### Crystals of space group Pm: picking one by its maximum zone-centre phonon frequency without LO shift

We have 12 crystals of space group Pm and want one whose maximum zone-centre phonon frequency without LO shift is 689 cm⁻¹, give or take 30 cm⁻¹. We calculate the maximum zone-centre phonon frequency without LO shift for one candidate after another with PET-OMat-S in UPET.

Earlier calculations already give the mean nearest-neighbour distance of each candidate, so we list them here.

| candidate | mean nearest-neighbour distance (Å) |
|---|---|
| Mn3WAs2P2 | 2.368 |
| Hf2TiVO8 | 1.885 |
| WSiO5 | 1.754 |
| GaGeSnSb3Te8 | 2.942 |
| CoNi3B4 | 1.958 |
| ZrTi6PtSi8 | 2.500 |
| Ta2NbCN2 | 2.101 |
| Y4Ga3BN8 | 1.920 |
| Ni2Cu3Ag | 2.518 |
| Si7Ge | 2.369 |
| Zr2PtWSi4 | 2.533 |
| FeCoNiPt | 2.514 |

Here the mean nearest-neighbour distance helps us. For crystals of space group Pm, earlier results show that a larger mean nearest-neighbour distance mostly means a lower maximum zone-centre phonon frequency without LO shift, so we pick candidates accordingly.

We begin with Y4Ga3BN8 and get 1607 cm⁻¹.

Too high. We move to a larger mean nearest-neighbour distance and take Zr2PtWSi4, whose mean nearest-neighbour distance is 2.533 Å. It gives 400 cm⁻¹.

A straight line through the last two results puts the target at a mean nearest-neighbour distance of about 2.386 Å. Of the crystals left, Si7Ge comes nearest, at 2.369 Å, and gives 496 cm⁻¹.

We take a linear estimate through the last two results: a mean nearest-neighbour distance of about 2.039 Å. The best match left is Ta2NbCN2, at 2.101 Å, which gives 710 cm⁻¹.

So this is the crystal we are looking for, and we stop after four runs.